## Which of the crystals that contain antimony has the wanted elastic constant C12

The elastic constant C12 is to be 33.1 GPa, within 0.9 GPa, for one of 13 crystals that contain antimony. Candidates are calculated singly with LDA, using CP2K 2026.2.

We begin with the mean nearest-neighbour distance of each candidate, known from earlier calculations.

```
candidate       structure  mean nearest-neighbour distance (Å)
SbAsTeSe2             R3m                                2.771
Sb2S3               P-3m1                                2.693
InSbTe2Se             R3m                                2.882
In2BSb3             I-4m2                                2.573
Rb2Ca2SbAs           P4mm                                3.147
Ge2Sb2Se5           P-3m1                                2.767
Sb2S3                R-3m                                2.700
SbAsSe3               R3m                                2.721
SnSb2Te2Se2          R-3m                                2.942
Sb2Te2S               R3m                                2.895
Al4Sb3As              R3m                                2.563
Al4SbAs3            P-43m                                2.477
NiSnSb       half-Heusler                                2.693
```

For crystals that contain antimony, earlier results show the elastic constant C12 is mostly lower where the mean nearest-neighbour distance is larger. That points the way.

Starting with Rb2Ca2SbAs, the calculated elastic constant C12 is 5.6 GPa.

Since the value falls short of the target, we choose a smaller mean nearest-neighbour distance: SbAsTeSe2 (2.771 Å), which gives 31.7 GPa.

The linear estimate for the mean nearest-neighbour distance is about 2.751 Å. The nearest candidate left is Ge2Sb2Se5 (2.767 Å), giving 27.6 GPa.

Ge2Sb2Se5 does not follow the rule of thumb: its result lies further from the target. Other factors besides the mean nearest-neighbour distance matter, and we continue. Since the value falls short of the target, we choose a smaller mean nearest-neighbour distance: NiSnSb (2.693 Å), which gives 66.9 GPa.

A linear estimate from the last two results gives a mean nearest-neighbour distance of roughly 2.757 Å. The closest remaining candidate is SbAsSe3, at 2.721 Å, which gives 30.3 GPa.

Too low. We therefore take Sb2S3 (R-3m), whose mean nearest-neighbour distance is smaller (2.700 Å), and obtain 33.0 GPa.

That is close enough to the target, so this crystal is the answer.